**Which of the crystals of four elements has the wanted band gap?**

To find which of 12 crystals of four elements has a band gap of 1.8 eV within 0.1 eV, we run vdW-DF3-opt2 calculations in Quantum ESPRESSO, one candidate at a time. The crystal structures had been relaxed beforehand with HSE06. We already know the mean atomic mass of each candidate, collected in the table below.

```json
[
  {"candidate": "NaLiTa2O6 (R3)", "mean atomic mass (u)": 48.8},
  {"candidate": "GaCdSbSe (R3m)", "mean atomic mass (u)": 95.7},
  {"candidate": "Ba2ZrSnO6 (P4/mmm)", "mean atomic mass (u)": 58.1},
  {"candidate": "Ba3ZrTi2O9 (P-3m1)", "mean atomic mass (u)": 49.5},
  {"candidate": "AlGaAg2S4 (P3m1)", "mean atomic mass (u)": 55.1},
  {"candidate": "Ba2ZrGeO6 (P4/mmm)", "mean atomic mass (u)": 53.5},
  {"candidate": "ZnCu2SiTe4 (I-42m)", "mean atomic mass (u)": 91.4},
  {"candidate": "InCdAgSe3 (Cm)", "mean atomic mass (u)": 95.3},
  {"candidate": "ZnAl4As4Se (R3m)", "mean atomic mass (u)": 55.2},
  {"candidate": "Zn4SiSn3P8 (C2)", "mean atomic mass (u)": 55.8},
  {"candidate": "MgIn2SnAs4 (Aem2)", "mean atomic mass (u)": 84.0},
  {"candidate": "Ba3HfTi2O9 (P-3m1)", "mean atomic mass (u)": 55.3}
]
```

Earlier work on crystals of four elements suggests a helpful rule for them: where the mean atomic mass is higher, the band gap is mostly smaller. This guides the choice.

Starting with Zn4SiSn3P8, the calculation gives 1.1 eV. That is too low, so we turn to a crystal with a lower mean atomic mass: NaLiTa2O6, whose mean atomic mass is 48.8 u. It gives 3.5 eV. A straight line through the last two results puts the target at a mean atomic mass of about 53.8 u. Of the remaining candidates, Ba2ZrGeO6 (53.5 u) comes closest, and it gives 1.8 eV. It therefore matches the target of 1.8 eV, and the search is complete.